Target: a change in volume per atom of -4.1 % (within 0.3 %) for Cu2HgSiS4 (I-42m). The pressure is varied and each setting is calculated with OFR2 in VASP 6.6.1. The entries for this crystal cover 2, 4, 6 and 8 GPa and no other settings.

The search begins at 6 GPa with a result of -6.0 %. Below target, direction unknown: a run at 8 GPa gives -7.6 %. Drawing a straight line through the last two runs puts the target near 3.6 GPa. The closest available setting is 4 GPa, which gives -4.2 %. This is within the tolerance of the target, and the search ends after three runs.